Tuning the density of Ni2Mo (Immm) by biaxial strain in the (001) plane

Target: a density of 9.51 g/cm³ for Ni2Mo (Immm), within 0.02 g/cm³. Variable: biaxial strain in the (001) plane. Method: PBE in SIESTA. Runs can be made only at -1, 0, +1 and +2 %. Settings in between cannot be run.

A first calculation at 0 % yields 9.62 g/cm³.

Because stretching a crystal usually lowers its density and the current value is too high, the next setting to try is +1 %. This yields 9.51 g/cm³. That meets the tolerance, and the search stops after two runs.